An effective electron mass of 0.17 mₑ, to within 0.02 mₑ, is sought among 14 crystals that contain silicon. One candidate at a time is calculated with AM05 in SIESTA. Values of the minimum direct gap are available for all candidates from earlier calculations. They are set out in the following table.

| candidate | structure | minimum direct gap (eV) |
|---|---|---|
| SiGeSn2O8 | Pmmm | 0.47 |
| SiO2 | rutile | 5.20 |
| Lu2CdSiO6 | R-3 | 3.59 |
| SiC | wurtzite | 3.83 |
| Mg3ZnSi2O8 | R-3m | 3.61 |
| SiO2 | P6_222 | 5.87 |
| Hf3SiGe2N8 | Pm | 1.98 |
| Zn4SiGeO8 | P3m1 | 1.95 |
| CdSiAs2 | I-42d | 0.62 |
| CaSiO3 | cubic perovskite | 4.64 |
| Si2SnO6 | C2 | 3.40 |
| Ag4SiGeS6 | P1 | 0.75 |
| Si2GeSnO8 | Cmm2 | 1.89 |
| SiCO4 | F-43m | 6.16 |

For crystals that contain silicon, a larger effective electron mass has mostly been found together with a larger minimum direct gap in earlier results, and candidates are chosen on this basis. The first candidate is SiO2 (P6_222), and its effective electron mass comes out as 0.73 mₑ. As the value lies above the target, Si2GeSnO8 is selected, having a smaller minimum direct gap of 1.89 eV. It gives 0.30 mₑ. By a straight line through the last two points, the target lies near a minimum direct gap of 0.69 eV. Ag4SiGeS6, with 0.75 eV, comes closest and gives 0.17 mₑ. The target, 0.17 mₑ, is met by this crystal, which is therefore the one sought.